Locating a required band gap among crystals that contain lead

Calculations with r2SCAN in the unnamed plane-wave code are used to find which of 9 crystals that contain lead has a band gap of 2.53 eV to within 0.10 eV, treating one candidate at a time.

For each candidate, the mean nearest-neighbour distance has already been calculated. The values are as follows.

```
candidate,mean nearest-neighbour distance (Å)
Hf2Pb3O7 (I4/mmm),2.19
Si5Ge6Pb (C2),2.42
Cd2PbSe2S (I-4m2),2.66
La2Pb (P6_3/mmc),3.37
MgTi2PbO6 (Pmm2),1.93
Li2HgPbTe4 (I-42m),2.77
Si7Pb (R3m),2.38
Si6Ge7Pb2C (P3m1),2.36
ZnPb3 (P6_3/mmc),3.32
```

In earlier results for crystals that contain lead, the mean nearest-neighbour distances and band gaps mostly move in opposite directions: a larger mean nearest-neighbour distance goes with a smaller band gap. The search draws on this.

The first calculation concerns Li2HgPbTe4. Its band gap comes out at 0.23 eV. As the value is too low, a candidate with a smaller mean nearest-neighbour distance is selected, namely MgTi2PbO6, with 1.93 Å. Its result is 3.06 eV. A straight line through the last two results puts the target at a mean nearest-neighbour distance of about 2.09 Å. Of the remaining candidates, Hf2Pb3O7 comes closest (2.19 Å), and it gives 2.48 eV. This lies within the tolerance, and the crystal is accordingly the one being looked for.